Exercise: at which strain along [100] under uniaxial stress does the transverse strain of Ti3Al5 (Pmmm) reach -0.4 %, within 0.1 %? We answer this with calculations using SevenNet-l3i5 in SevenNet. Calculations are available only at -2, -1, +1 and +2 %.

We start at -1 %. The result is 0.4 %. The value so far is too high. We know that a crystal that is stretched in one direction usually shrinks across it. So the next setting is +2 %, on the side this points to. It gives -0.8 %. Fit a straight line to the last two points. The target falls at about +1.0 %. So the next run is at +1 %. It gives -0.4 %. This meets the target of -0.4 % within the tolerance. The search took three runs.